At which biaxial strain in the (110) plane does the mean nearest-neighbour distance of CdTe (zinc blende) reach 2.807 Å, within 0.001 Å? This question is answered by calculations with Stillinger-Weber in LAMMPS. Each run must use one of the following settings: -1.5, -1, -0.5 and 0 %.

We begin at 0 % and obtain 2.817 Å. It is known that stretching a crystal usually moves its atoms apart. With the present value too high, the search therefore continues with −0.5 %, and the result is 2.808 Å. The result falls within the tolerance, and the search stops after two runs.